Screening crystals that contain hafnium by maximum zone-centre phonon frequency without LO shift

Calculations in UPET with PET-OMat-S give the maximum zone-centre phonon frequency without LO shift of one candidate at a time. The search covers 9 crystals that contain hafnium. The target is 398.5 cm⁻¹, within 10.0 cm⁻¹. Below is the mean nearest-neighbour distance of each candidate, taken from earlier calculations.

| candidate | structure | mean nearest-neighbour distance (Å) |
|---|---|---|
| HfTaN2 | P-3m1 | 2.261 |
| HfNbSi | Ima2 | 2.667 |
| HfWSiC | R3m | 2.299 |
| Zr2HfTiSi4 | Pm | 2.571 |
| HfTiNb2N4 | P2/m | 2.182 |
| HfTiMo2Si4 | C2/m | 2.536 |
| Zr2HfCrN4 | C2/m | 2.192 |
| Hf2VAlO8 | I-4 | 1.849 |
| HfAl2W3C2 | P3m1 | 2.310 |

The choice is guided by earlier results. In crystals that contain hafnium, a larger mean nearest-neighbour distance mostly comes with a lower maximum zone-centre phonon frequency without LO shift.

Candidate one is HfTiNb2N4. Its calculated maximum zone-centre phonon frequency without LO shift is 562.7 cm⁻¹. The value is above the target. Next is HfTiMo2Si4, with a larger mean nearest-neighbour distance of 2.536 Å. It gives 438.5 cm⁻¹. Draw a straight line through the last two results. It reaches the target near a mean nearest-neighbour distance of 2.650 Å. The closest remaining candidate is HfNbSi (2.667 Å), which gives 366.7 cm⁻¹. A straight line through the last two results puts the target at a mean nearest-neighbour distance of about 2.609 Å. Of those left, Zr2HfTiSi4 comes nearest, at 2.571 Å. It gives 400.9 cm⁻¹. It meets the tolerance. This crystal is the answer, found after four runs.